Search among crystals that contain nickel for a prescribed heat capacity at 300 K

Among 9 crystals that contain nickel, a crystal with a heat capacity at 300 K of 23.95 J/(K·mol of atoms), within 0.07 J/(K·mol of atoms), was sought. The heat capacity at 300 K was calculated for one candidate at a time with PET-OMAD-S in UPET.

Values of the volume per atom from earlier calculations are collected below for all candidates.

```
candidate            volume per atom (Å³)
Y3ScNi4Bi4 (P-43m)                 21.246
Sc4Ni3PdSb4 (P-43m)                18.967
Sc4NiPd3Sb4 (P-43m)                20.180
NiCu (R-3m)                        10.755
AlNi (C2/m)                        11.956
AlGaNi2 (Heusler)                  11.780
ZrNiSi (Pnma)                      14.589
Sc2NiPd (Heusler)                  16.403
InNi3N (Pm-3m)                     11.153
```

Earlier results for crystals that contain nickel show that those with a larger volume per atom mostly have a higher heat capacity at 300 K. This trend guided the choice of candidates. The first candidate is Sc4Ni3PdSb4, with a heat capacity at 300 K of 23.76 J/(K·mol of atoms). This is below the target, so a crystal with a larger volume per atom was chosen next: Sc4NiPd3Sb4, whose volume per atom is 20.180 Å³. It gives 23.95 J/(K·mol of atoms). With this result within the tolerance, the search is complete. It required two runs.